The task was to set the biaxial strain in the (0001) plane so that SiGe6Sn5 (P31m) had a mean nearest-neighbour distance of 2.564 Å, within 0.002 Å. Calculations with PBE in the unnamed plane-wave code answered it. The available settings were -1, 0, +1 and +2 %. No others could be used.

At 0 %, the first run gave 2.576 Å. We had a value that was too high. The physics was clear: stretching a crystal usually moves its atoms apart. So -1 % came next. Its result was 2.563 Å. The target was 2.564 Å, and this result fell within the tolerance. The search ended.